## Effect of pressure on the mean nearest-neighbour distance of Bi4Te4SeS (C2/m)

The aim is the pressure giving Bi4Te4SeS (C2/m) a mean nearest-neighbour distance of 2.9327 Å, within 0.0050 Å, found by PBE+D3(BJ) calculations in VASP. The runs are restricted to 0, 2, 4, 6 and 8 GPa.

At 0 GPa the result is 3.0309 Å. With the current value too high, the search moves to 2 GPa, because pressure usually brings the atoms closer together. This setting gives 3.0024 Å.

A linear estimate places the target at about 6.9 GPa. The run at the nearest setting, 6 GPa, yields 2.9548 Å. A straight line through the last two runs reaches the target at about 7.9 GPa, and the nearest available setting, 8 GPa, gives 2.9343 Å. The target of 2.9327 Å is thus met within the tolerance.

A complete list of the runs, in the order made, follows.

| pressure (GPa) | mean nearest-neighbour distance (Å) |
|---|---|
| 0 | 3.0309 |
| 2 | 3.0024 |
| 6 | 2.9548 |
| 8 | 2.9343 |